Shear strain between [100] and [001] required for a given mean nearest-neighbour distance in TiCu (P4/nmm)

Task: find the shear strain between [100] and [001] at which TiCu (P4/nmm) has a mean nearest-neighbour distance of 2.585 Å (tolerance 0.002 Å). Calculations are run with HISS in the unnamed plane-wave code. Runs are possible only at the following settings: 0, +1.5, +3 and +4.5 %.

The first run is made at +3 %. Result: 2.555 Å.

Result too low. A second setting, +1.5 %, is tested to fix the direction. It gives 2.570 Å.

The linear estimate is about 0.0 %. Nearest setting: 0 %. Result: 2.585 Å.

The result lies within the tolerance of the target, so the search was ended after three runs.